# Adjusting the biaxial strain in the (0001) plane until K4HgCS (R3m) has the required strain normal to the plane

Which biaxial strain in the (0001) plane puts the strain normal to the plane of K4HgCS (R3m) at 0.71 %, within 0.09 %? Calculations with PBEsol in GPAW 26.7.0 settle it. Runs are only available at -2, -1, +1 and +2 %.

The first run, at +1 %, gives -0.39 %. So far the result is too low. Because a crystal that is stretched in a plane usually gets thinner across it, the setting moves to -1 %, which gives 0.46 %. A straight line through the last two runs reaches the target at about -1.6 %. The nearest available setting is -2 %, which gives 0.93 %. So the search ends without a match. Between neighbouring settings -2 % and -1 % the result passes 0.71 %, but neither is close enough. Best is -2 %, giving 0.93 %. Interpolating linearly, 0.71 % would be reached at about -1.5 %.